The task is to find, among 12 crystals that contain phosphorus, the one with an effective hole mass of 0.21 mₑ within 0.01 mₑ. Calculations with r2SCAN in VASP treat the candidates one by one. Earlier calculations give the minimum direct gap of each candidate, as the following table lists.

```
candidate          minimum direct gap (eV)
GaB3P4 (Cm)                            1.0
Ga3In3AsP5 (P3m1)                      1.0
Al2Ga2InP5 (R3m)                       1.6
AlB2AsP2 (I-4m2)                       0.9
AlGaAsP (Pmm2)                         1.8
Al5InP6 (Cm)                           1.9
In3SbP2 (Imm2)                         0.3
Al2B3As2P3 (Imm2)                      0.5
Al5GaP6 (Cm)                           2.3
GaIn2SbP2 (P3m1)                       0.4
Al2In3As3P2 (Cm)                       1.4
Sr6BiPN2 (Fm-3m)                       0.7
```

For crystals that contain phosphorus, earlier results link a larger minimum direct gap to a larger effective hole mass in most cases. The choice of the next candidate follows this trend. The first result, for In3SbP2, is 0.08 mₑ. The result falls short of the target. The search moves to a larger minimum direct gap and takes Al2In3As3P2 (1.4 eV), which gives 0.21 mₑ. This crystal meets the target of 0.21 mₑ, so no further candidate follows.